We look for the biaxial strain in the (001) plane at which BaHf2PbO6 (P4/mmm) has a volume per atom of 14.17 Å³. A result within 0.02 Å³ of this counts as a match. All runs use r2SCAN in the unnamed plane-wave code. Only the following settings are open to us for calculations: -2.4, -1.6, -0.8 and 0 %. Any answer must come from one of these.

As a starting point we choose 0 %, and the calculation gives 14.34 Å³. The value so far is too high. We know that stretching a crystal usually gives it more volume, so the next setting should lie on the side this points to. We try -1.6 %, which gives 14.01 Å³. The last two runs define a straight line, and that line reaches the target near -0.82 %. The closest setting on offer is -0.8 %. It gives 14.18 Å³. We have reached 14.17 Å³ within the tolerance, and the search ends here.

Here is a summary of each run in this example, in the same order as they were carried out.

| strain (%) | volume per atom (Å³) |
|---|---|
| 0 | 14.34 |
| -1.6 | 14.01 |
| -0.8 | 14.18 |